Which of 10 crystals that contain sodium comes to a density of 5.630 g/cm³, within 0.090 g/cm³? Calculations with PBEsol in the unnamed code, made one candidate at a time, answer this.

The mean atomic mass of each candidate is already known and is listed below.

```
candidate           structure  mean atomic mass (u)
Na2ClF                 P4/mmm                  25.1
NaHgP                  P6_3mc                  84.9
Na2LiTaSe3S                Cm                  62.9
Na9Pb4                   Cmcm                  79.7
KNaMnCl6                 P312                  36.6
Na2SO4                   Fddd                  20.3
Na2NiO2                  Immm                  27.3
NaCrO2                   R-3m                  26.7
NaMgF3       cubic perovskite                  20.9
Na6CdI8                 Fm-3m                  84.4
```

For crystals that contain sodium, earlier results indicate that the density is mostly higher where the mean atomic mass is higher. I chose the candidates accordingly.

A first calculation for Na2ClF gave 2.322 g/cm³. The value was too low. NaHgP has a higher mean atomic mass (84.9 u) and gave 5.577 g/cm³. This crystal is the one that was sought, and the search ended after two runs.